## Reaching a chosen density in Al2InN3 (Cc) by adjusting the biaxial strain in the (010) plane

For Al2InN3 (Cc), the biaxial strain in the (010) plane giving a density of 4.852 g/cm³ within 0.010 g/cm³ is sought through PET-MAD-S 1.6 calculations in UPET. Runs are available at -1.5, -0.75, 0, +0.75 and +1.5 % and at no intermediate values.

At 0 %, the initial calculation yields 4.901 g/cm³. Because stretching a crystal usually lowers its density, a result that is too high points to +0.75 % as the next setting. This run gives 4.852 g/cm³. This lies within the tolerance of the target, so the search ends after two runs.